# Looking among crystals of space group Amm2 for one with a given density

To find a crystal among 13 crystals of space group Amm2 with a density of 12.3 g/cm³ (within 0.3 g/cm³), I calculated candidates one at a time using PET-OMat-S in UPET 0.3.1. Already known for every crystal is the mean atomic mass, given in the table below.

| candidate | mean atomic mass (u) |
|---|---|
| Pd4Pt2Ge3 | 115 |
| NiAgPdSn | 98 |
| Ti2TaNiPd2Ge3 | 85 |
| Co5RuW2 | 95 |
| Sr2ZrHfO6 | 54 |
| HfTiFe2H2 | 57 |
| FePdB2 | 46 |
| Hf3Ti2NbN6 | 67 |
| Mg6AuSb | 58 |
| TiTaAl4 | 56 |
| Al5CoNi2PtRu | 61 |
| ZrTiPb2O6 | 65 |
| VMoB2 | 42 |

To pick the next candidate, it helps that earlier results for crystals of space group Amm2 show the density mostly rising with the mean atomic mass: a higher mean atomic mass tends to mean a higher density.

Starting with Hf3Ti2NbN6, the result is 10.2 g/cm³. Since the result is below the target, I picked Ti2TaNiPd2Ge3, with a higher mean atomic mass of 85 u, and got 9.2 g/cm³. Here Ti2TaNiPd2Ge3 breaks the rule of thumb, moving away from the target, so more than mean atomic mass matters. With the last result too low, Pd4Pt2Ge3 follows (mean atomic mass 115 u, which is higher), and it gives 12.2 g/cm³. With that, the search is over, since this crystal meets the target within tolerance.